# Finding a target effective hole mass among crystals that contain sulfur

The question was which of 11 crystals that contain sulfur had an effective hole mass of 0.461 mₑ, within 0.020 mₑ. It was answered by revTPSS calculations in VASP, one candidate after another. The structures used here had first been relaxed with r2SCAN.

Earlier calculations had already given the minimum direct gap for every candidate, as shown in the following table.

| candidate | structure | minimum direct gap (eV) |
|---|---|---|
| CdS | P6_3mc | 1.242 |
| Zn3CdSe3S | R3m | 1.329 |
| MgCdC2S6 | R-3 | 1.478 |
| Zn3Cd5Se4S4 | Cm | 0.918 |
| Zn4Hg2Te4SeS | C2 | 0.392 |
| Cd4Pb2Se3S3 | P3m1 | 1.457 |
| Lu2BeP2S | P-6m2 | 1.419 |
| CaMgS2 | P4/mmm | 2.540 |
| Mg2Cd4Se3S3 | P3m1 | 1.295 |
| Zn2Cd4Se3S3 | P3m1 | 0.922 |
| Mg4Hg2Te4SeS | C2 | 1.143 |

Among crystals that contain sulfur, a larger minimum direct gap mostly went with a larger effective hole mass in earlier results, and the search made use of this.

CdS was taken as the first candidate. Its effective hole mass was 0.331 mₑ.

Since the value was too low, MgCdC2S6 was calculated next, as its minimum direct gap of 1.478 eV was larger. The result was 1.124 mₑ.

The straight line through the two latest results met the target at a minimum direct gap of about 1.281 eV, and Mg2Cd4Se3S3, at 1.295 eV, was the nearest candidate left. It gave 0.446 mₑ.

The search ended here, since this crystal was the one being looked for.